### Searching crystals of space group Imm2 for a chosen band gap

We look for a band gap of 1.56 eV, within 0.08 eV, among 10 crystals of space group Imm2. Each candidate is calculated separately. The method is PW91, the program GPAW. We did not relax the structures again. They had been relaxed with PBEsol before. We start from the mean atomic mass, which is known for all candidates:

```
candidate   mean atomic mass (u)
GaIn2As2N                     77
AlGaInSb3                     96
SiGeSnCO8                     30
GaIn2As3                      87
AlGaInP3                      51
SiGe2SnO8                     35
GaIn2SbAs2                    95
GaIn2Bi3                     154
MgZrAl2O6                     27
AlGaInAs3                     73
```

For crystals of space group Imm2, earlier results link mean atomic mass and band gap. Where the mean atomic mass is higher, the band gap is mostly smaller. This helps us pick candidates. The search begins with AlGaInAs3, which gives 0.50 eV. The result is too low. A crystal with a lower mean atomic mass should help. We choose SiGe2SnO8, at 35 u, and get 1.56 eV. It is within the tolerance, so the search ends with this crystal.